### A crystal with a chosen lattice parameter a among crystals with the fluorite structure

We search 12 crystals with the fluorite structure for one with a lattice parameter a of 7.7759 Å within 0.0700 Å, calculating the lattice parameter a with PET-MAD-S 1.6 in UPET 0.3.1 for one candidate at a time. Each candidate's mean atomic mass, known in advance, appears in the table below.

| candidate | mean atomic mass (u) |
|---|---|
| SnH2 | 40 |
| HfSi2 | 78 |
| AuSn2 | 145 |
| PbF2 | 82 |
| LaI2 | 131 |
| ZrS2 | 52 |
| CaCl2 | 37 |
| ZrO2 | 41 |
| CaSi2 | 32 |
| BeF2 | 16 |
| MoSi2 | 51 |
| YH2 | 30 |

In earlier results for crystals with the fluorite structure, the lattice parameter a is mostly larger where the mean atomic mass is higher. This guides which candidate we examine next.

1. The search begins with BeF2, which yields 4.5243 Å.
2. The value falls short of the target, and we choose LaI2, whose mean atomic mass is higher at 131 u. It gives 7.8026 Å.

With this result, the search finds the crystal that matches the target of 7.7759 Å.